This search asks which of 9 point defects in crystals that contain selenium reaches a change in volume per atom of -0.710 %, with a tolerance of 0.080 %. The calculations use SevenNet-l3i5 in SevenNet 0.13.0 and treat the candidates one by one.

The distance to the site's neighbours of each candidate is already known from earlier calculations, and the table below lists it.

```
candidate   crystal structure                                                              defect  mean distance to neighbours (Å)
ZnHgSe2                   R3m  In-doped, −1% biaxial strain in the (0001) plane, cell of 28 atoms                             2.61
Mg2MnSe3                 Immm                                          Cl-doped, cell of 36 atoms                             2.84
Na6ZnSe4               P6_3mc                                           P-doped, cell of 44 atoms                             2.35
BeCu2GeSe4              I-42m                                           P-doped, cell of 32 atoms                             2.26
Mg2ZnSe2S               I-4m2                                                              20% As                             2.69
In5AgSe4S4              P-42m                                           N-doped, cell of 28 atoms                             2.09
Ge3TeSeS                   Cm                                          Sb-doped, cell of 24 atoms                             2.75
CdCu2SiSe4                I-4                                                            12.5% Mn                             2.51
Hg5Te3Se2                 R3m                                          Ga-doped, cell of 30 atoms                             2.70
```

A helpful pattern comes from earlier results for point defects in crystals that contain selenium: when the distance to the site's neighbours is larger, the change in volume per atom is mostly larger too. We use this to decide where to look.

For Sb-doped Ge3TeSeS, the first candidate, the result is 1.003 %. To bring the value down toward the target, we pick a crystal with a smaller distance to the site's neighbours, namely CdCu2SiSe4 with 12.5% Mn with 2.51 Å. It yields 0.977 %. This is too high, so we next try a crystal with a smaller distance to the site's neighbours: P-doped BeCu2GeSe4, whose distance to the site's neighbours is 2.26 Å. It gives -0.931 %. A linear estimate from the last two results gives a distance to the site's neighbours of about 2.29 Å. The closest remaining candidate is P-doped Na6ZnSe4, at 2.35 Å. The result is 0.104 %. At this point the search has come to an end without a match. Judging from the results so far and the rule that guided the search, the crystal we are looking for should have a distance to the site's neighbours between 2.26 Å and 2.35 Å. However, none of the candidates we have not yet tried falls in that range, so there is nothing left to test. The closest result we obtained was that of P-doped BeCu2GeSe4, at -0.931 %, after four runs in total.